Finding the biaxial strain in the (0001) plane that gives TiAs (NiAs type) a chosen maximum zone-centre phonon frequency without LO shift

This section searches for the biaxial strain in the (0001) plane that gives TiAs (NiAs type) a maximum zone-centre phonon frequency without LO shift of 273.4 cm⁻¹, within 0.5 cm⁻¹, using r2SCAN in the unnamed code. Calculations are available only at the following settings: -0.8, 0, +0.8 and +1.6 %.

At 0 %, the first calculation gives 269.5 cm⁻¹.

The result lies below the target. A second run at -0.8 % is needed to find the direction, and it gives 273.5 cm⁻¹.

With that, the target is reached within the tolerance and the workflow stops.